The search is for one of 11 crystals of space group Cm with a band gap of 0.89 eV, give or take 0.10 eV. Each candidate is calculated in turn with HSE06 in the unnamed plane-wave code. The structures themselves were not relaxed in these calculations. That step had been done earlier with PBEsol. Here is the known mean atomic mass for each candidate:

```json
[
  {"candidate": "GeSnSb2Te5", "mean atomic mass (u)": 119.2},
  {"candidate": "Cd2Cu4Sn2Te7S", "mean atomic mass (u)": 102.6},
  {"candidate": "Zn4Cd3SnO8", "mean atomic mass (u)": 52.8},
  {"candidate": "Al3GaIn2P6", "mean atomic mass (u)": 47.2},
  {"candidate": "TiVW2O8", "mean atomic mass (u)": 49.5},
  {"candidate": "ScGa2B3N6", "mean atomic mass (u)": 25.1},
  {"candidate": "GaSb3P4", "mean atomic mass (u)": 69.9},
  {"candidate": "Al2GaBSb2As2", "mean atomic mass (u)": 66.0},
  {"candidate": "ScGa2In3N6", "mean atomic mass (u)": 51.1},
  {"candidate": "HfTiV2O8", "mean atomic mass (u)": 38.0},
  {"candidate": "ZnCd3HgTe5", "mean atomic mass (u)": 124.1}
]
```

Past results for crystals of space group Cm point the way, since a higher mean atomic mass in these crystals has mostly come with a smaller band gap.

The first candidate is HfTiV2O8, with a band gap of 2.77 eV. The value lies above the target. A crystal with a higher mean atomic mass should help, so Cd2Cu4Sn2Te7S (102.6 u) is next, giving 0.42 eV. That falls short of the target, which points to a lower mean atomic mass. The choice is GaSb3P4, with a mean atomic mass of 69.9 u, and it comes out at 0.00 eV. The result for GaSb3P4 moved away from the target, against the rule of thumb, so the mean atomic mass is not all that counts. The search goes on. Since the value falls short, we look for a lower mean atomic mass and choose Al3GaIn2P6, with 47.2 u. Its result is 2.13 eV. A straight line through the last two results puts the target at a mean atomic mass of about 60.4 u. Of the crystals left, Al2GaBSb2As2 comes closest, at 66.0 u, and it gives 0.86 eV. This crystal fits the target of 0.89 eV, and the search ends here.